Calculations with PBEsol in the unnamed code were used to find at which strain along [001] under uniaxial stress the uniaxial stress of Ca3Pb (Cu3Au type) came to 0.35 GPa, within 0.07 GPa. The settings open to the runs were limited to -1.6, -0.8, +0.8 and +1.6 %.

A first run was made at -0.8 %, giving -0.35 GPa. The last value was too low. The next setting, +1.6 %, was taken from the side indicated by the fact that more stretching needs more tensile stress, and the run gave 0.73 GPa. A linear estimate from the last two runs put the target at about +0.76 %, so the next run was at +0.8 %, the closest setting available. It gave 0.36 GPa. Since this lay within the tolerance, the search was complete.